The aim is to find the biaxial strain in the (0001) plane at which the in-plane stress of Zn4CdTeS4 (R3m) reaches -1.788 GPa, within 0.400 GPa. Calculations with Stillinger-Weber in LAMMPS 22 Jul 2025 answer this. The set of possible settings was limited to -2, -1, +1 and +2 %.

Run one is at +2 %, with a result of 3.533 GPa. The result so far is too high. It is known that more stretching needs more tensile stress. The next run therefore uses -1 %. It gives -1.995 GPa. This is close enough to the target value of -1.788 GPa. The search therefore ends.